### Screening crystals of space group P6/mmm for a given Debye temperature

We searched 12 crystals of space group P6/mmm for one with a Debye temperature of 348 K, to within 20 K. Candidates were calculated one after the other with MACE-MPA-0 in MACE 0.3.16. The table below lists the mean atomic mass of each candidate, which is already known.

| candidate | mean atomic mass (u) |
|---|---|
| In2Ni3Sb | 87.9 |
| LaAl3Pd2 | 72.1 |
| TlSb2 | 149.3 |
| YIr5 | 175.0 |
| ScRh5 | 93.3 |
| VCo6Si6 | 44.1 |
| HfCo3P2 | 69.5 |
| TaCu2 | 102.7 |
| ZrCo6Si6 | 47.2 |
| TaB2 | 67.5 |
| Y3ScB8 | 33.2 |
| MgGa6Fe6 | 59.8 |

For crystals of space group P6/mmm, earlier results indicate that the Debye temperature is mostly lower where the mean atomic mass is higher. The choice of candidates follows this trend.

The search begins with YIr5. Its Debye temperature is 290 K. The value lies below the target. A crystal with a lower mean atomic mass is therefore next: TlSb2, whose mean atomic mass is 149.3 u. It gives 110 K. Here the rule of thumb does not hold: TlSb2 moves the result away from the target. Other factors besides the mean atomic mass evidently matter, and the search continues. Since the result is too low, we moved to a lower mean atomic mass and calculated ScRh5 (93.3 u), obtaining 339 K. This crystal satisfies the target of 348 K, which ends the search.